Sought: the thickness of a film with (110) faces that gives Li3As (Fm-3m) an electron affinity of 2.81 eV ± 0.04 eV. Method: vdW-DF. Program: SIESTA 5.4.2. All structures had been relaxed with PBE before these calculations. Calculations are available only at 6.5, 10.8, 15.2 and 19.5 Å.

At 15.2 Å, the calculation yields 2.60 eV. The result lies below the target. To find out which way the value moves, a run at 19.5 Å is made, giving 2.52 eV. Wrong direction. Reversing to 10.8 Å yields 2.80 eV. This satisfies the tolerance for the target value 2.81 eV, and the search ends after three runs.